At which strain along [110] under uniaxial stress does the volume per atom of MnO2 (P4_2nm) reach 9.360 Å³, to within 0.005 Å³? Calculations with PBE in the unnamed code answer the question. The available runs cover -0.5, 0, +0.5 and +1 % and nothing in between.

We start at +0.5 % and obtain 9.421 Å³.

It is known that stretching a crystal usually gives it more volume. With the current value too high, the search moves to 0 % and obtains 9.389 Å³.

A linear estimate from the last two results points to about -0.45 %. We run the nearest available setting, -0.5 %, and get 9.358 Å³.

With 9.358 Å³ at -0.5 %, the target is reached, after three runs.